**Screening films with (11-20) faces for a target electron affinity**

Among 14 films with (11-20) faces, one with an electron affinity of 4.13 eV (within 0.09 eV) is sought. Candidates are calculated one after the other with HSE06 in VASP 6.6.1. The structures used were not relaxed with the present method but had been relaxed earlier with PBE. Values of band gap known from earlier calculations are listed below for each candidate:

| candidate | crystal structure | film | band gap (eV) |
|---|---|---|---|
| AlInSbAs(11-20) | R3m | 4.4 Å | 2.136 |
| NaAgBrCl(11-20) | R3m | 6.2 Å | 3.873 |
| NaBiTeSe(11-20) | R3m | 8.7 Å | 2.002 |
| LiMgH3(11-20) | R3c | 5.0 Å | 3.962 |
| In3SbP2(11-20) | P3m1 | 4.4 Å | 2.196 |
| SrCeO3(11-20) | P3m1 | 7.7 Å | 3.626 |
| YAlN2(11-20) | R3m | 6.8 Å | 2.294 |
| In2TeC(11-20) | R3m | 8.0 Å | 1.143 |
| Cd2SeS(11-20) | P3m1 | 6.4 Å | 2.770 |
| Sb2As3(11-20) | – | 10 Å, Sb at the surface | 0.234 |
| Al4TeC2S(11-20) | – | 7 Å, S at the surface | 1.820 |
| AlAs(11-20) | wurtzite | 10.1 Å | 2.232 |
| Si3Sn(11-20) | R3m | 12.2 Å, H-capped | 1.498 |
| InCuTe2(11-20) | P3m1 | 6.6 Å | 1.115 |

Among films with (11-20) faces, electron affinity mostly falls as band gap rises according to earlier results. This trend was used to pick the next candidate.

Starting with In3SbP2(11-20), a value of 3.39 eV is found.

To bring the result up, In2TeC(11-20) was tried, having a smaller band gap of 1.143 eV. It gives 4.11 eV.

This crystal is thus the one that was sought, found after two runs.